## Which of the crystals of two elements has the wanted maximum zone-centre phonon frequency without LO shift

Which of these 10 crystals of two elements has a maximum zone-centre phonon frequency without LO shift of 1351.79 cm⁻¹, within 10.00 cm⁻¹? We find out by calculating one candidate after another with PBE+D3 in CP2K 2026.2.

Earlier calculations give the volume per atom for each candidate, as follows.

```
candidate	structure	volume per atom (Å³)
RbC8	P6/mmm	13.7
SnBi4	I4/mmm	31.1
HgSe	zinc blende	29.6
LaAg	CsCl type	27.7
SiSb2	Pa-3	25.2
AgCl	rock salt	21.3
SiSn	R-3m	27.7
LiAg	CsCl type	14.9
LaS	rock salt	25.0
ZnS	zinc blende	19.6
```

Earlier results on crystals of two elements link the two properties. Where the volume per atom is larger, the maximum zone-centre phonon frequency without LO shift is mostly lower, and this guides which candidate to try. AgCl first. Its maximum zone-centre phonon frequency without LO shift is 98.00 cm⁻¹. Too low, so we go to a smaller volume per atom: RbC8 (13.7 Å³), which gives 1349.15 cm⁻¹. This is the crystal that was sought, with a value matching 1351.79 cm⁻¹.